Which of 8 crystals that contain antimony reaches a formation energy of -0.2986 eV/atom, to within 0.0300 eV/atom? Candidates are calculated in turn with SevenNet-0+D3(BJ) in SevenNet. Known values of mean atomic mass for the candidates are as follows.

| candidate | mean atomic mass (u) |
|---|---|
| Sb2Se3 (Pnma) | 96.09 |
| Sb2AsPO8 (Pm) | 39.78 |
| Sb2S3 (Pnma) | 67.94 |
| Bi2Sb2Te3Se3 (Cm) | 128.12 |
| In2Sb2Te5Se (R3m) | 119.01 |
| Sb2Te3 (Pnma) | 125.26 |
| Bi2Sb2Te5Se (C2/m) | 137.85 |
| ScSbTeSe2 (R3m) | 90.45 |

Within crystals that contain antimony, those with a higher mean atomic mass have mostly shown a higher formation energy in earlier results, and the selection follows this rule.

The search opens with Bi2Sb2Te5Se, at -0.2304 eV/atom. The next candidate, Sb2Te3, has a lower mean atomic mass of 125.26 u, chosen because the last result was too high. Its result is -0.0985 eV/atom. With Sb2Te3, the result moved the wrong way, a sign that the mean atomic mass does not determine everything. The search proceeds nonetheless. With the result above the target, the search moves to a lower mean atomic mass and takes In2Sb2Te5Se (119.01 u), which gives -0.2620 eV/atom. The value is too high, which points to a lower mean atomic mass. The next candidate, Sb2Se3 at 96.09 u, gives -0.3011 eV/atom. With this result the crystal sought is found, and no further candidates are examined.